Search for a wanted surface energy among films that contain lutetium

The goal is a surface energy of 0.496 J/m², within 0.040 J/m², and the candidates are 13 films that contain lutetium. Calculations with SevenNet-l3i5 in SevenNet 0.13.0 are done for one candidate at a time.

The table below lists the mean nearest-neighbour distance of every candidate, taken from earlier calculations.

| candidate | crystal structure | film | mean nearest-neighbour distance (Å) |
|---|---|---|---|
| LaLuY2O6(11-20) | P3m1 | 5.5 Å | 2.183 |
| LuN(001) | rock salt | 9.5 Å | 2.314 |
| Li2LuIn(110) | Heusler | 4.8 Å | 2.973 |
| LuNbO4(001) | P2/c | 7.8 Å | 1.953 |
| LuS(001) | rock salt | 21.2 Å | 2.652 |
| LuNi2B2C(100) | I4/mmm | 3.5 Å | 1.803 |
| LuInO3(0001) | R-3 | 9.8 Å | 2.118 |
| LuTaO4(010) | C2/c | 10.9 Å | 1.942 |
| Lu2O3(0001) | P-3m1 | 16.9 Å | 2.223 |
| LuOF(0001) | R-3m | 6.2 Å | 2.246 |
| Lu4Zn2CuIr(10-10) | R-3m | 5.5 Å | 2.742 |
| LaLuO3(11-20) | P3m1 | 7.5 Å | 2.178 |
| La3LuO6(010) | Cm | 3.8 Å | 2.208 |

The selection is guided by a trend seen in earlier results for films that contain lutetium: a larger mean nearest-neighbour distance mostly comes with a lower surface energy.

First, LaLuO3(11-20) is calculated, giving 0.880 J/m². This is too high, so the next candidate has a larger mean nearest-neighbour distance: LuN(001), whose mean nearest-neighbour distance is 2.314 Å. It gives 1.121 J/m². With LuN(001), the value moved away from the target despite the rule of thumb, so the mean nearest-neighbour distance is not the whole story. The search carries on from here. Since the value is too high, the next choice is Li2LuIn(110), with a larger mean nearest-neighbour distance of 2.973 Å. The result is 0.505 J/m². This crystal meets the requirement, and the search ends here.